Locating the pressure that yields a desired mean nearest-neighbour distance for Si3Ge4Sn2C (R3m)

For Si3Ge4Sn2C (R3m), we vary the pressure until the mean nearest-neighbour distance matches 2.3513 Å to within 0.0030 Å, calculated with PET-OMAD-S in UPET 0.3.1. Calculations are available only at 0, 2, 4 and 6 GPa.

At 0 GPa, the initial calculation yields 2.3695 Å. 2 GPa is chosen next because the value is too high and pressure usually brings the atoms closer together. This run gives 2.3505 Å. The search is complete after two runs, since this value matches the target within the tolerance.